The aim is to find the strain along [001] under uniaxial stress at which the mean nearest-neighbour distance of V3Co (Pm-3n) reaches 2.3505 Å, within 0.0010 Å. This is determined by calculations with r2SCAN in the unnamed plane-wave code. Runs can be performed at -3, -2, -1 and 0 %, and at no other setting.

The first run, at 0 %, gives 2.3758 Å. It is known that stretching a crystal usually moves its atoms apart. As the value was too high, the search moved to -1 %, and the result was 2.3670 Å.

The linear estimate from the last two runs is about -2.9 %. The run is made at -3 %, the nearest available setting, and gives 2.3500 Å. The deviation from the target is within the tolerance. The search therefore ends.

The table below lists all runs described above, in the order in which they were made.

```
strain (%),mean nearest-neighbour distance (Å)
0,2.3758
-1,2.3670
-3,2.3500
```